The question addressed is which strain along [010] under uniaxial stress brings the band gap of LaLuO3 (Pnma) to 4.419 eV, within 0.005 eV. Answers are obtained from PBE calculations carried out in VASP 6.6.1. Calculations are available only at the following settings: -3, -1.5, +1.5 and +3 %.

At +1.5 %, the initial calculation yields 4.504 eV. The result lies above the target. To establish which way to proceed, the calculation is repeated at +3 %, with the result 4.514 eV.

The last step moved away from the target. The next run is therefore made on the other side, at -3 %, and gives 4.421 eV. With this result inside the tolerance, the search is complete after three runs.